At which biaxial strain in the (0001) plane does the band gap of SrCa2As2 (P-3m1) reach 1.62 eV, within 0.01 eV? Calculations with optB88-vdW in CP2K answer this. The available settings are limited to -2.4, -1.2, 0, +1.2 and +2.4 %.

A first calculation at +2.4 % yields 1.36 eV. The first run used an end setting. Its result is too low. So the remaining candidates all lie on one side. The run at +1.2 % comes next. It yields 1.44 eV. Joined by a straight line, the last two runs reach the target at about −1.5 %. So the next run is at −1.2 %, the nearest setting available. It gives 1.60 eV. The result is still short of the target, though it moved the right way. The next run, at −2.4 %, gives 1.66 eV. The settings −2.4 % and −1.2 % are neighbours. The target 1.62 eV lies between their results. Neither result is within the tolerance. The closest is −1.2 %, with 1.60 eV. A straight line between the two results reaches 1.62 eV at about −1.6 %.